## A chosen shear modulus sought among crystals of space group Amm2

A crystal with a shear modulus of 144.25 GPa, within 5.00 GPa, was sought among 12 crystals of space group Amm2. The shear modulus was calculated for one candidate after another with MACE-MPA-0 in MACE.

The table below gives the volume per atom for each candidate, as obtained in earlier calculations.

| candidate | volume per atom (Å³) |
|---|---|
| WMo5C6 | 10.3 |
| In5Au3Sn3Sb | 27.1 |
| Ca4Mg7Zn | 27.3 |
| Be3CoO4 | 8.5 |
| Mn3CuAu2Sn2 | 16.9 |
| SnPbBi2Cl2O4 | 20.0 |
| Cu6SbAsSe8 | 22.9 |
| TiTaAl4 | 15.8 |
| TiNbSi4 | 14.6 |
| Ni5CuSb2 | 13.2 |
| Fe2CoMo3B3 | 10.2 |
| La2Zn3Pt3 | 20.7 |

The candidates were chosen with the help of earlier results for crystals of space group Amm2, in which a larger volume per atom mostly goes together with a lower shear modulus.

The first candidate taken was In5Au3Sn3Sb, and its shear modulus came out as 6.36 GPa.

To bring the result up, WMo5C6 was taken next, as its volume per atom of 10.3 Å³ is smaller. It gave 163.58 GPa.

From a straight line through the last two results, a volume per atom of about 12.4 Å³ would be needed. Ni5CuSb2, with 13.2 Å³, is the closest of those left and gave 50.45 GPa.

No crystal meeting the criteria was identified in three runs. A volume per atom in the range 10.3 Å³ to 13.2 Å³ is indicated by the results and by the rule used for the search, but no candidate that has not yet been tried lies in that range. The best result, 163.58 GPa, was obtained for WMo5C6.